This section searches for the pressure at which Ni3PtSi2Ge2 (Pm) has a lattice parameter a of 5.2616 Å, within 0.0050 Å. The runs use SevenNet-l3i5 in SevenNet 0.13.0. Results are available for 0, 1.5, 3 and 6 GPa, and nowhere in between.

Starting at 6 GPa gives a value of 5.2505 Å.
The value so far is too low. Since pressure usually shortens the lattice parameters, the next run uses 3 GPa, which gives 5.2777 Å.
No setting meets the tolerance. The target of 5.2616 Å lies between the results for 3 GPa and 6 GPa, which are neighbouring settings, but neither is close enough. The closer one is 6 GPa, with 5.2505 Å. A straight line between the two results reaches the target at about 4.8 GPa.